Among 9 films with (001) faces, I searched for an ionisation energy of 4.40 eV within 0.10 eV, running PBE in the unnamed code for one candidate at a time.

Earlier calculations give the following band gaps for the candidates:

```
candidate    crystal structure    film  band gap (eV)
HfGeO4(001)             I4_1/a   8.0 Å            3.5
CO2(001)              P4_12_12  12.7 Å            5.6
WPbO4(001)              I4_1/a   6.1 Å            3.7
MnMoO4(001)               P2/c   9.9 Å            0.9
GaInO3(001)               C2/m  11.9 Å            0.5
PbSe(001)            rock salt   9.4 Å            0.8
CdSb(001)                 Pbca   8.7 Å            0.7
AgReO4(001)             I4_1/a   5.8 Å            2.5
RbBiO2(001)               C2/c   5.0 Å            2.4
```

In films with (001) faces, the band gap and ionisation energy have mostly moved together in earlier results: a larger band gap, a higher ionisation energy. That is used to pick the next candidate.

1. First candidate: HfGeO4(001), with an ionisation energy of 7.48 eV.
2. Above target, so the next candidate has a smaller band gap: CdSb(001) at 0.7 eV. It gives 4.46 eV.

That is close enough to 4.40 eV to be within the tolerance, so this crystal is the one sought.